Among 9 crystals that contain cerium, one is sought whose net spin moment per atom lies within 0.01 μB of 0.29 μB. Candidates are calculated one after the other, using PBE in GPAW. The geometries used here come from an earlier relaxation with PBEsol.

For each candidate, the density of states near the Fermi level is known from earlier calculations. The values follow.

| candidate | DOS within 0.2 eV of the Fermi level (states/eV per atom) |
|---|---|
| CeLuMgGe2 (Cmmm) | 1.328 |
| CeIn3Hg2Rh (P-4m2) | 1.216 |
| CeIn3Cd2Rh (P-4m2) | 1.259 |
| Ce2SbO2 (I4/mmm) | 1.980 |
| Ce2AsO2 (I4/mmm) | 1.843 |
| CeAlSn (I4_1md) | 2.565 |
| CeNiAs (P6_3/mmc) | 1.877 |
| CeGa2Ni2 (I4/mmm) | 1.605 |
| CeMg2 (cubic Laves) | 2.988 |

For crystals that contain cerium, the density of states near the Fermi level and the net spin moment per atom mostly rise together. Earlier results show this. The choice of the next candidate follows it.

First candidate: CeIn3Cd2Rh, with a net spin moment per atom of 0.09 μB. This is too low. A crystal with a higher density of states near the Fermi level is next: Ce2SbO2, with 1.980 states/eV per atom. It gives 0.19 μB. By a straight line through the last two results, the target lies at a density of states near the Fermi level of about 2.701 states/eV per atom. Among those not yet calculated, CeAlSn is closest, with 2.565 states/eV per atom. Its result is 0.34 μB. This search ends with no crystal found. It used three runs. The wanted density of states near the Fermi level is expected between 1.980 states/eV per atom and 2.565 states/eV per atom, based on the results and the search rule. The candidates not yet computed all fall outside that range. The best result is 0.34 μB, obtained for CeAlSn.